**Search for a target shear modulus among crystals with the cubic perovskite structure that contain fluorine**

The aim is to find which of 10 crystals with the cubic perovskite structure that contain fluorine has a shear modulus of 38.06 GPa, within 0.90 GPa. The shear modulus is calculated for one candidate at a time with r2SCAN in VASP 6.6.1.

For each candidate, the mean nearest-neighbour distance has been determined in earlier calculations:

\begin{tabular}{lr}
\hline
candidate & mean nearest-neighbour distance (Å) \\
\hline
RbMnF3 & 2.291 \\
KCaF3 & 2.393 \\
CsCdF3 & 2.430 \\
CsMgF3 & 2.266 \\
KMgF3 & 2.150 \\
RbCaF3 & 2.414 \\
KNiF3 & 2.170 \\
MgAgF3 & 2.112 \\
RbMgF3 & 2.193 \\
MnTlF3 & 2.293 \\
\hline
\end{tabular}

In selecting candidates, use was made of the observation that crystals with the cubic perovskite structure that contain fluorine with a larger mean nearest-neighbour distance mostly have a lower shear modulus, according to earlier results.

1. The first calculation, for CsMgF3, yields a shear modulus of 43.72 GPa.
2. This result is too high, so a crystal with a larger mean nearest-neighbour distance is taken next: MnTlF3, with 2.293 Å. It gives 29.46 GPa.
3. A linear estimate based on the two most recent results suggests a mean nearest-neighbour distance near 2.277 Å. Calculated next is RbMnF3, the nearest remaining at 2.291 Å, giving 34.62 GPa.

The search ended without a result. On the evidence of the computed values and the rule that guided the selection, the sought crystal would have a mean nearest-neighbour distance between 2.266 Å and 2.291 Å, but none of the remaining untried candidates falls within that range. The closest value obtained was that of RbMnF3, at 34.62 GPa.